Using PBE in GPAW, I calculated the minimum direct gap for one candidate at a time, to find which of 12 crystals of four elements reaches 0.59 eV within 0.10 eV. All structures had first been relaxed with PBEsol, and the calculations were made on those. Below is the mean atomic mass of every candidate, which did not need to be calculated:

```
candidate    structure  mean atomic mass (u)
MgZnGa4O8        F-43m                 35.47
Ba2ZrPbO6        Fm-3m                 66.91
Zr2NiPtSn2         R3m                112.27
Sr2TiPbO6         I4/m                 52.63
Zn4TeSeS2         Pmm2                 66.53
Mg2Zn3CdSe6       P3m1                 69.25
CdPbTe2O6           Pm                 67.08
ZnCdTeSe          Pmm2                 96.09
SrHf2PbO6        I-42m                 74.78
GaInBi2O6           R3                 69.85
GaB2Sb2As         Imm2                 68.30
Y2SiGeO7            Cm                 35.50
```

For crystals of four elements, earlier results indicate that the minimum direct gap is mostly smaller where the mean atomic mass is higher. The choice of candidates followed this.

The first calculation, for Ba2ZrPbO6, gave 2.50 eV. This value is too high. A higher mean atomic mass was called for, so I chose ZnCdTeSe, at 96.09 u, which gave 0.65 eV. The search can stop here, as this crystal matches the target value, 0.59 eV.